## Finding the biaxial strain in the (001) plane that gives SnO2 (rutile) a chosen volume per atom

The task is to find the biaxial strain in the (001) plane at which SnO2 (rutile) has a volume per atom of 11.887 Å³, within 0.010 Å³. The calculations are carried out with rigid-ion Morse in LAMMPS. Calculations are possible at -1.5, -1, -0.5 and 0 %, but not at any setting in between.

A first run at 0 % yields 11.966 Å³.

Our value is too high. It is known that stretching a crystal usually gives it more volume, so the search continues with -1 %. This gives 11.806 Å³.

From a straight line through the two most recent points, the target lies near -0.49 %. At -0.5 %, the nearest available setting, the result is 11.886 Å³.

This is within the tolerance, so the search stops here.